## Exercise: setting the band gap of BPO4 (I-4) by changing the biaxial strain in the (110) plane

In this exercise, we look for the biaxial strain in the (110) plane at which BPO4 (I-4) has a band gap of 8.09 eV, to within 0.01 eV. The calculations use r2SCAN in GPAW 26.7.0. Keep in mind that runs exist for 0, +0.5, +1 and +1.5 % only.

The first run, at +0.5 %, gives 8.19 eV. The result is too high, but a single run cannot tell us which way to move. A second run at +1.5 % gives 8.10 eV. That meets the target of 8.09 eV within the tolerance, and the search ends.